### Screening of crystals of space group Pm for a target volume per atom

Of 11 crystals of space group Pm, one is sought whose volume per atom comes to 19.04 Å³, within 0.70 Å³. Each candidate is calculated in turn with PBE in GPAW.

The mean atomic mass of the candidates, known in advance, is listed below.

| candidate | mean atomic mass (u) |
|---|---|
| Cd3HgSe4 | 107 |
| BaSrTi2O6 | 42 |
| Co3PdSi2Ge2 | 61 |
| Al3InAs2P2 | 51 |
| Si3GeSn2N8 | 36 |
| MgCd5Te3S3 | 89 |
| Cu2AgAu2PdSn2 | 122 |
| ZnCd3Se3S | 84 |
| Nb2Mo2SeS5 | 62 |
| Al2In2CdHgO8 | 52 |
| In2SiGeO7 | 40 |

The search is guided by a trend seen in earlier results for crystals of space group Pm: where the mean atomic mass is higher, the volume per atom is mostly larger as well. The first candidate is BaSrTi2O6, with a volume per atom of 12.88 Å³. This is too low, so the next candidate has a higher mean atomic mass: ZnCd3Se3S, at 84 u. It gives 27.04 Å³. A straight line through the two latest results gives about 60 u for the mean atomic mass. The nearest candidate left, Co3PdSi2Ge2 at 61 u, gives 13.35 Å³. A linear estimate from the last two results points to a mean atomic mass of about 71 u. The closest remaining candidate is Nb2Mo2SeS5, at 62 u, which gives 17.66 Å³. After four runs, no crystal has been found. The results and the guiding rule place the mean atomic mass of the wanted crystal between 62 u and 84 u. None of the remaining candidates has a mean atomic mass in this interval. The nearest value, 17.66 Å³, belongs to Nb2Mo2SeS5.